Goal: find the biaxial strain in the (001) plane at which the volume per atom of Si3Ge5 (Cm) reaches 22.883 Å³, within 0.020 Å³. Calculations with PET-OMat-S in UPET 0.3.1. Only 0, +0.5, +1 and +1.5 % are open for calculation.

Starting at 0 %: 22.398 Å³. Current result: too low. Because stretching a crystal usually gives it more volume, +0.5 % is the setting to try next. The run gives 22.563 Å³.

The last two runs put the target at about +1.47 % on a straight line. The closest setting, +1.5 %, gives 22.886 Å³. That meets the target of 22.883 Å³ within tolerance. Search closed after three runs.

Below is each run from this entry, listed in the order it was made.

| strain (%) | volume per atom (Å³) |
|---|---|
| 0 | 22.398 |
| 0.5 | 22.563 |
| 1.5 | 22.886 |